At which share of Li replaced by Na does the lattice parameter a of Li (bcc) reach 4.019 Å, within 0.040 Å? Calculations with PBEsol in VASP 6.6.1 answer this. We can run at 0, 25, 75 and 100 %. No other settings are possible.

We start at 25 %. The result is 3.644 Å. The value is too low. With one point the direction is unclear. At 0 %, the second run gives 3.426 Å. Drawing a straight line through the last two results gives about 68 %. The nearest setting we can use is 75 %. There the value is 4.009 Å. This is within the tolerance of the target, 4.019 Å. The search ends here, after three runs.